**Finding the biaxial strain in the (110) plane at which Sn (diamond) reaches a target volume per atom**

The volume per atom of Sn (diamond) should come to 34.46 Å³, within 0.04 Å³. Calculations in SIESTA 5.4.2 with LDA show at which biaxial strain in the (110) plane this happens. Runs are possible only at -1, -0.5, 0, +0.5 and +1 %.

We start at 0 % and get 34.27 Å³. The current result is too low. It is known that stretching a crystal usually gives it more volume. This points to +1 %, which gives 34.69 Å³.

A straight line through the last two runs reaches the target near +0.45 %. The nearest available setting is +0.5 %, which gives 34.48 Å³. The value falls within the tolerance. No further run is needed.